Goal: find, among 15 crystals that contain antimony, a crystal whose elastic constant C11 is within 6.0 GPa of 200.3 GPa. The elastic constant C11 of each candidate is calculated separately with SevenNet-l3i5 in SevenNet 0.13.0.

For each candidate, the volume per atom is known from earlier calculations:

| candidate | structure | volume per atom (Å³) |
|---|---|---|
| Ga2In2Sb3P | R3m | 30.526 |
| Li2TaSbO6 | P4/m | 11.543 |
| ScAlSb2 | P4/mmm | 25.267 |
| CoNiSbAs | P3m1 | 15.890 |
| SrSb2O6 | P-31m | 15.048 |
| In6Sb3As2P | P31m | 32.482 |
| ScPtSb | half-Heusler | 21.781 |
| SrPbSb4O12 | P-31m | 15.168 |
| InCdSbSe | R3m | 33.636 |
| GaIn3Sb2P2 | R3m | 29.819 |
| In2SbP | P3m1 | 31.639 |
| Li16Sb2N8O | R-3 | 9.977 |
| TiAlSb2 | P-4m2 | 30.948 |
| GaHgSbSe | R3m | 30.315 |
| Ga2SbAs | P-4m2 | 26.604 |

Earlier results show a trend for crystals that contain antimony. Those whose volume per atom is larger mostly have a lower elastic constant C11, and this guides the selection. First, In6Sb3As2P is calculated. Its elastic constant C11 is 66.3 GPa. Since the value is below the target, the next candidate has a smaller volume per atom: SrPbSb4O12 at 15.168 Å³, giving 204.3 GPa. With this result the crystal in question is found, after two runs.